Goal: find the biaxial strain in the (0001) plane at which the volume per atom of CuHClF (R3m) reaches 18.0 Å³, within 0.1 Å³. We run PBE+D3(BJ) calculations in the unnamed plane-wave code. We can run the calculations only at -1, 0, +1 and +2 %.

At 0 % the calculation returns 17.4 Å³. We know that stretching a crystal usually gives it more volume. With the value too low, the next setting is +2 %, and it returns 18.0 Å³. That is within the tolerance. The search takes two runs in total.